# Screening of crystals of the WC type for a chosen value of the lattice parameter c

Which of 11 crystals of the WC type reaches a lattice parameter c of 3.986 Å within 0.070 Å? I address this with MACE-MPA-0 calculations in MACE, one candidate after another.

I use the known mean atomic mass of the candidates, given below, to guide the search.

```
candidate	mean atomic mass (u)
InN	64.4
HfFe	117.2
MnFe	55.4
AgMo	101.9
CrC	32.0
NbRu	97.0
ZnCo	62.2
HfTe	153.0
AlN	20.5
AlP	29.0
GaN	41.9
```

Since earlier results for crystals of the WC type mostly pair a higher mean atomic mass with a larger lattice parameter c, I use the mean atomic mass to pick which candidate to try.

I start with AgMo, whose lattice parameter c comes out as 4.935 Å. The value lies above the target, so I select MnFe, with a lower mean atomic mass of 55.4 u. I find 3.995 Å. This crystal is the one sought, as its value is close enough to 3.986 Å to meet the tolerance.